**A target surface energy among films with (110) faces**

For 11 films with (110) faces, the surface energy is calculated with PBE in GPAW 26.7.0, candidate by candidate, until one reaches 1.48 J/m² within 0.08 J/m².

The table below collects the mean nearest-neighbour distance of all candidates, as obtained in earlier calculations.

```json
[
  {"candidate": "RbKIBr(110)", "crystal structure": "P4/mmm", "film": "14.1 Å", "mean nearest-neighbour distance (Å)": 3.499},
  {"candidate": "LiAl(110)", "crystal structure": "Fd-3m", "film": "4.5 Å", "mean nearest-neighbour distance (Å)": 2.697},
  {"candidate": "InSe(110)", "crystal structure": "rock salt", "film": "8.4 Å", "mean nearest-neighbour distance (Å)": 2.835},
  {"candidate": "InN(110)", "crystal structure": "zinc blende", "film": "3.6 Å", "mean nearest-neighbour distance (Å)": 2.066},
  {"candidate": "SiO2(110)", "crystal structure": "rutile", "film": "9.0 Å", "mean nearest-neighbour distance (Å)": 1.754},
  {"candidate": "NbP(110)", "crystal structure": "I4_1md", "film": "3.5 Å", "mean nearest-neighbour distance (Å)": 2.462},
  {"candidate": "NbBi(110)", "crystal structure": "I4_1md", "film": "8.2 Å", "mean nearest-neighbour distance (Å)": 2.691},
  {"candidate": "In(110)", "crystal structure": "bcc", "film": "10.7 Å", "mean nearest-neighbour distance (Å)": 3.231},
  {"candidate": "ZrTiSi2Ge2(110)", "crystal structure": "F222", "film": "4.4 Å", "mean nearest-neighbour distance (Å)": 2.554},
  {"candidate": "TiVSi4(110)", "crystal structure": "F222", "film": "8.1 Å", "mean nearest-neighbour distance (Å)": 2.475},
  {"candidate": "TiSiGe(110)", "crystal structure": "F222", "film": "6.4 Å", "mean nearest-neighbour distance (Å)": 2.480}
]
```

Earlier results for films with (110) faces show that those with a larger mean nearest-neighbour distance mostly have a lower surface energy. The search uses this to choose the next candidate. Calculation of TiVSi4(110) comes first and gives 2.30 J/m². To lower the result, the search moves to a larger mean nearest-neighbour distance, choosing In(110) (3.231 Å). Its result is 0.29 J/m². A straight line through the last two results puts the target at a mean nearest-neighbour distance of about 2.783 Å. Of the remaining candidates, InSe(110) comes nearest, at 2.835 Å, and gives 0.21 J/m². The result for InSe(110) moved away from the target, against the rule of thumb, so mean nearest-neighbour distance is not all that counts. The search continues. To raise the result, the search moves to a smaller mean nearest-neighbour distance, choosing ZrTiSi2Ge2(110) (2.554 Å). Its result is 1.56 J/m². This crystal meets the target of 1.48 J/m², found after four runs.